## On the pressure required for a given volume per atom of ZnTe (wurtzite)

For ZnTe (wurtzite), the pressure is sought at which the volume per atom comes to 27.20 Å³, within 0.10 Å³. Each run is a calculation with SCAN in VASP 6.6.1. The set of settings at which calculations were possible is limited to 0, 2, 4 and 6 GPa.

The starting point is 6 GPa, for which the calculation returns 25.58 Å³. At this stage the result is too low. It is known that pressure lowers the volume per atom, and the search therefore moves to 2 GPa. This setting gives 27.15 Å³. The target is thus reached within the tolerance, and the search ends here.